# Adjusting share of Ti replaced by Sn to reach a set lattice parameter c for TiO2 (P6_222)

At which share of Ti replaced by Sn does the lattice parameter c of TiO2 (P6_222) reach 6.613 Å, within 0.010 Å? This is answered with SevenNet-l3i5 calculations in SevenNet. Calculations can be carried out only at the following settings: 0, 33.3, 66.7 and 100 %.

The search starts at 66.7 %, which gives 6.512 Å.

Too low so far. With only one run the direction is unknown, so 33.3 % is tried next and gives 6.448 Å.

Wrong direction. At 100 %, on the other side, the result is 6.613 Å.

Here the result falls within the tolerance, which concludes the search.